## Surface energy as a selection criterion for films that contain scandium

The aim is to identify which of 13 films that contain scandium has a surface energy of 2.019 J/m² within 0.060 J/m². Candidates are calculated one after another with PET-OMAD-S in UPET. Below, each candidate is listed with its mean nearest-neighbour distance from earlier calculations.

```
candidate        crystal structure    film  mean nearest-neighbour distance (Å)
Sc2Al2InN5(110)               C2/m  11.7 Å                                2.004
ScHfSi(11-20)             P6_3/mmc   4.7 Å                                2.779
Sc2GaN3(10-10)               P-3m1  10.9 Å                                2.049
YSc2N3(110)                 I4/mmm   9.3 Å                                2.206
ScAuSi(11-20)                P-6m2   8.4 Å                                2.559
Y2ScGaN4(11-20)                R3m   6.6 Å                                2.078
Sc3InN4(11-20)                R-3m   8.1 Å                                2.139
YSc2In2N5(010)                Immm   9.3 Å                                2.250
YScInN3(11-20)                P3m1   6.7 Å                                2.137
ScAuSn(110)           half-Heusler   6.8 Å                                2.731
ScNbSi2(010)                Pmc2_1  10.4 Å                                2.515
LuScAlN3(010)                 Imm2   9.0 Å                                2.122
YScAlN3(11-20)                P3m1   8.0 Å                                2.070
```

In earlier results for films that contain scandium, the surface energy is mostly lower when the mean nearest-neighbour distance is larger. The selection of candidates is based on this.

For ScNbSi2(010), the first candidate, the calculated surface energy is 1.918 J/m².

A smaller mean nearest-neighbour distance is sought in the next candidate because the last result lies below the target. This leads to YSc2In2N5(010), with 2.250 Å, which gives 0.957 J/m².

The result for YSc2In2N5(010) moved away from the target, contrary to the rule of thumb, which shows that the mean nearest-neighbour distance is not the only factor. The search is continued. A smaller mean nearest-neighbour distance is sought in the next candidate because the last result lies below the target. This leads to Sc2GaN3(10-10), with 2.049 Å, which gives 2.811 J/m².

A linear estimate from the last two results places the target near a mean nearest-neighbour distance of 2.135 Å. The closest remaining candidate is YScInN3(11-20), at 2.137 Å, which yields 1.978 J/m².

With this result inside the tolerance, the crystal is identified as the one sought, after four runs.